## Determination of the share of S replaced by Se that yields a prescribed density in ZrPbS3 (R3m)

At which share of S replaced by Se does the density of ZrPbS3 (R3m) come to 6.418 g/cm³, within 0.040 g/cm³? This is determined below with rev-vdW-DF2 in VASP. The settings considered here are restricted to 0, 33.3, 66.7, 83.3 and 100 %.

The first run, at 33.3 %, yields 5.712 g/cm³. The value is too low. To determine which way the setting should be changed, a further run is performed at 83.3 %, which gives 6.329 g/cm³.

The change was in the correct direction but insufficient. A run further on, at 100 %, yields 6.546 g/cm³. The results for 83.3 % and 100 % lie on either side of 6.418 g/cm³, and no other settings are available between them. Since both miss the tolerance, the search is concluded without success. The closer result, 6.329 g/cm³, belongs to 83.3 %, and a linear estimate places the target near 90 %.